Suppose we need ReMoS4 (P2_1/m) with a density of 6.3 g/cm³, within 0.1 g/cm³. Which pressure achieves this? Calculations with rev-vdW-DF2 in VASP will tell. Calculations are available only at the following settings: 0, 2, 4 and 8 GPa.

Starting at 2 GPa, the calculation yields 6.5 g/cm³. Physics tells us that pressure raises the density. With the current value too high, the search moves to 0 GPa, which gives 6.3 g/cm³. This is within the tolerance, so the search ends.